Selection of a crystal with a specified volume per atom from crystals of space group Fm-3m

It was to be determined which of 14 crystals of space group Fm-3m has a volume per atom of 13.13 Å³ within 1.00 Å³. Candidates were calculated one after the other using the unnamed code at the PBEsol level. The following table lists the candidates together with their known mean atomic mass.

| candidate | mean atomic mass (u) |
|---|---|
| Ti3Al | 42.65 |
| RbTlF3 | 69.37 |
| K2SnCl6 | 45.51 |
| Ta3Si | 142.73 |
| Cs2TlAsI6 | 130.65 |
| Cs2NaBiF6 | 61.18 |
| AlFe3 | 48.63 |
| Rb2KGaF6 | 39.37 |
| Mg2Sn | 55.77 |
| Rb2NaScI6 | 100.03 |
| Fe3Ge | 60.04 |
| HfMnF6 | 43.43 |
| LaH3 | 35.48 |
| Cs2HfI6 | 133.97 |

In earlier results for crystals of space group Fm-3m, candidates with a higher mean atomic mass mostly showed a larger volume per atom as well. The search is directed accordingly. The search was started with Cs2TlAsI6. Its volume per atom was found to be 43.71 Å³. Since the last result was too high, a candidate with a lower mean atomic mass was taken. For LaH3 (35.48 u), 10.40 Å³ was obtained. Drawing a straight line through the previous two results pointed to a mean atomic mass of about 43.28 u. Among those left, HfMnF6 (43.43 u) was closest. Its result was 17.47 Å³. A linear estimate from the last two results placed the target at a mean atomic mass of about 38.55 u. The nearest candidate left was Rb2KGaF6 (39.37 u), which gave 16.99 Å³. The search was stopped after four runs. As follows from the results collected and the rule applied, the wanted crystal should have a mean atomic mass between 35.48 u and 39.37 u. No candidate in this interval remains to be tried. Of the values obtained, 10.40 Å³ for LaH3 came closest to 13.13 Å³.